## A target change in volume per atom among yttrium-doped crystals

Which of 14 yttrium-doped crystals has a change in volume per atom of 1.2 %, within 0.2 %? We answer this one candidate at a time. Each calculation uses PET-OMat-S in UPET 0.3.1. The distances to the site's neighbours below are taken from earlier calculations, one per candidate.

```
candidate  crystal structure                                                              defect  mean distance to neighbours (Å)
Zr3HfC4                 Cmmm  Y-doped, −2.4% biaxial strain in the (110) plane, cell of 32 atoms                           2.3863
GdBi2IO4              P4/mmm                                           Y-doped, cell of 32 atoms                           2.4082
ZrMo2            cubic Laves                                           Y-doped, cell of 24 atoms                           3.2237
ZrNbO4                 P-4m2                                           Y-doped, cell of 24 atoms                           2.2549
LaAuPb                P6_3mc                                           Y-doped, cell of 24 atoms                           3.5192
BaTiO3                  Amm2                                           Y-doped, cell of 40 atoms                           2.8034
LaAu                    Cmcm                                           Y-doped, cell of 24 atoms                           3.1354
BaCaSi4                 P2/m                                           Y-doped, cell of 24 atoms                           3.0666
LaB6                   Pm-3m                                           Y-doped, cell of 56 atoms                           3.0397
ZrHf3O8                 Amm2                                           Y-doped, cell of 24 atoms                           2.2639
ZnO                 wurtzite                                           Y-doped, cell of 36 atoms                           2.1500
GdCo5                 P6/mmm                                           Y-doped, cell of 36 atoms                           3.0493
ScGaN2                  R-3m                                           Y-doped, cell of 28 atoms                           2.3169
La2Au5Pd5              P-3m1                                           Y-doped, cell of 36 atoms                           3.4686
```

We limit the rule to yttrium-doped crystals. For these, earlier results show that a larger distance to the site's neighbours mostly means a smaller change in volume per atom. The next candidate is chosen accordingly. The search begins with Y-doped ScGaN2. It gives 2.2 %. This is too high. So a crystal with a larger distance to the site's neighbours comes next. That is Y-doped GdBi2IO4, with a distance to the site's neighbours of 2.4082 Å. It gives -0.4 %. A linear estimate asks for a distance to the site's neighbours of about 2.3520 Å. Of the remaining crystals, Y-doped Zr3HfC4 is nearest, with 2.3863 Å. This gives 0.8 %. The search is complete, with no crystal found. The bounds on the distance to the site's neighbours are 2.3169 Å and 2.3863 Å. They come from the results so far together with the guiding rule. Every untried candidate lies outside them. The closest result belongs to Y-doped Zr3HfC4, at 0.8 %.